The task is to find the strain along [1-100] under uniaxial stress at which ZnCdSe2 (P3m1) has a band gap of 1.603 eV, to within 0.005 eV. The calculations use HSE06@PBE in GPAW. These calculations start from structures that had already been relaxed with PBEsol. Only the following settings are available for runs: -3, -2, -1 and 0 %.

The run at 0 % comes first and gives 1.638 eV. The result at the extreme setting exceeds the target, which leaves settings on a single side. Of these, -1 % is the next to run, and it returns 1.605 eV. We have reached the target of 1.603 eV within the tolerance, which ends the search.